# Selecting from crystals that contain bismuth by Fermi velocity

We searched 9 crystals that contain bismuth for one with a Fermi velocity of 5.87 ×10⁵ m/s, within 0.20 ×10⁵ m/s. Each candidate was calculated in turn with PBE+D3 in CP2K.

The candidates and their mean nearest-neighbour distance, taken from earlier calculations, are given below.

<table>
<tr><th>candidate</th><th>mean nearest-neighbour distance (Å)</th></tr>
<tr><td>PbBi (CsCl type)</td><td>3.4629</td></tr>
<tr><td>PbBi (WC type)</td><td>3.4651</td></tr>
<tr><td>CdHgBiF (P-6m2)</td><td>2.7941</td></tr>
<tr><td>PbBi (P4/mmm)</td><td>3.5022</td></tr>
<tr><td>CuBiS2 (Amm2)</td><td>2.4952</td></tr>
<tr><td>Lu2BiSb (R-3m)</td><td>3.0517</td></tr>
<tr><td>BiTe (zinc blende)</td><td>3.1117</td></tr>
<tr><td>CuBi (NiAs type)</td><td>2.6991</td></tr>
<tr><td>Lu2BiP (R-3m)</td><td>2.8432</td></tr>
</table>

Earlier results for crystals that contain bismuth show that those with a larger mean nearest-neighbour distance mostly have a higher Fermi velocity. We used this to guide the choice.

We began with PbBi (WC type), which gives 11.79 ×10⁵ m/s. The value is too high. The next candidate, CdHgBiF, has a smaller mean nearest-neighbour distance of 2.7941 Å and gives 5.98 ×10⁵ m/s. It is therefore the crystal we were looking for. The search took two runs.